We look for the biaxial strain in the (001) plane that brings the density of Al4CoNiPt2 (Amm2) to 9.33 g/cm³, to within 0.02 g/cm³, with r2SCAN calculations run in the unnamed plane-wave code. Runs can be done only at 0, +1.5, +3 and +4.5 %.

A first calculation at 0 % yields 9.77 g/cm³. So far the result is too high, and stretching a crystal usually lowers its density. The search therefore moves to +3 % and obtains 9.48 g/cm³.

The linear estimate from the last two runs is about +4.6 %, so the next run is at +4.5 %, the closest available setting: 9.32 g/cm³. That meets the target 9.33 g/cm³ within the tolerance. Search complete after three runs.

For reference, the following table collects the runs described above in the order in which they were made.

\begin{tabular}{lr}
\hline
strain (\%) & density (g/cm³) \\
\hline
0 & 9.77 \\
3 & 9.48 \\
4.5 & 9.32 \\
\hline
\end{tabular}